Selecting from crystals that contain hydrogen by minimum direct gap

The task is to find which of 11 crystals that contain hydrogen has a minimum direct gap of 4.17 eV, within 0.10 eV. The minimum direct gap is calculated for one candidate at a time with rev-vdW-DF2 in Quantum ESPRESSO.

The following table gives the known mean atomic mass of each candidate.

```
candidate     structure  mean atomic mass (u)
MgIn2H8           P-3m1                    24
SiH5CBrN2Cl2       Pmm2                    19
NaBiHN              R3m                    62
As3H5O10            P-1                    22
LiHO             P4/nmm                     8
InH2N              P3m1                    33
AgBiHN              R3m                    83
HBr            P6_3/mmc                    40
SnPHO3               Cc                    33
HS             P4_12_12                    17
BeCdH2F2           Cmmm                    27
```

To choose the next candidate, the workflow relies on earlier results for crystals that contain hydrogen: in these, a higher mean atomic mass mostly comes with a smaller minimum direct gap.

Our first calculation, for AgBiHN, gives a minimum direct gap of 1.18 eV. The target lies above this result, so the search continues with MgIn2H8, which has a lower mean atomic mass of 24 u. It yields 3.45 eV. Since the value is too low, we pick LiHO, whose mean atomic mass is lower at 8 u. The calculation gives 4.13 eV. This is the crystal the search was looking for.